How to find the biaxial strain in the (001) plane that gives AlInAs2 (P-4m2) a wanted in-plane stress

Here we search for the biaxial strain in the (001) plane that gives AlInAs2 (P-4m2) an in-plane stress of 2.1 GPa, with a tolerance of 0.2 GPa, by running PET-MAD-S 1.6+D3(BJ) calculations in UPET 0.3.1. Runs are available at -2.4, -1.2, +1.2 and +2.4 % and at no other settings.

To begin, we try -2.4 %. The result is -2.2 GPa. It helps to recall that more stretching needs more tensile stress. With the value too low, this points us toward +1.2 %, which gives 1.0 GPa.

From a linear estimate through the last two runs we get about +2.4 %, so we run at the nearest available setting, +2.4 %. It gives 2.0 GPa. We are now close enough to the target of 2.1 GPa, and the search is complete after three runs.

The table below lists every run described above, in the order in which it was made.

| strain (%) | in-plane stress (GPa) |
|---|---|
| -2.4 | -2.2 |
| 1.2 | 1.0 |
| 2.4 | 2.0 |